Among 10 crystals that contain phosphorus, a crystal with a band gap of 1.243 eV (tolerance 0.050 eV) was sought. Each candidate was calculated in turn with WC in GPAW. The structures were not relaxed in these runs. They had been relaxed earlier with PBE.

Known values of the mean atomic mass for the candidates are tabulated below.

```
candidate,structure,mean atomic mass (u)
Ag5PS4Cl2,Amm2,64.12
Zr2Pb2P3Cl3,P-6m2,79.61
Nb4As3P,C2,78.42
Al4SbAs2P,Cm,51.31
KSbP2O8,R-3,29.23
SrCd2P2,P-3m1,74.88
Cu2GeBiP,P4mm,87.94
Ag10P2S8I3Cl,Cm,75.55
AlInP2,R3m,50.94
Cu2GeSbP,P4mm,70.49
```

Previous results for crystals that contain phosphorus had shown that a higher mean atomic mass was mostly accompanied by a smaller band gap, and the next pick was based on this.

Run one was done for Zr2Pb2P3Cl3 and gave 0.000 eV. With the result too low, the search moved to a lower mean atomic mass: Al4SbAs2P (51.31 u), which gave 0.850 eV. To bring the value up, a lower mean atomic mass was needed. AlInP2, at 50.94 u, was calculated and returned 1.278 eV. The result met the target of 1.243 eV within the tolerance, so this was the crystal being sought.